**On the biaxial strain in the (0001) plane at which MgGeN2 (R3m) attains a set maximum zone-centre phonon frequency without LO shift**

At which biaxial strain in the (0001) plane does the maximum zone-centre phonon frequency without LO shift of MgGeN2 (R3m) come to 783.78 cm⁻¹, within 2.00 cm⁻¹? Calculations with PBE, run in VASP 6.6.1, are used to answer this. Only the settings -2, -1, 0, +1 and +2 % can be used for runs.

The search begins at 0 %, which gives 793.91 cm⁻¹. Too high. Since one run does not show which way to go, +2 % is tried next and gives 774.57 cm⁻¹. A straight line through the two latest results meets the target at about +1.0 %. The setting +1 % is taken as nearest and gives 783.67 cm⁻¹. The target is reached within the tolerance, and the search is stopped.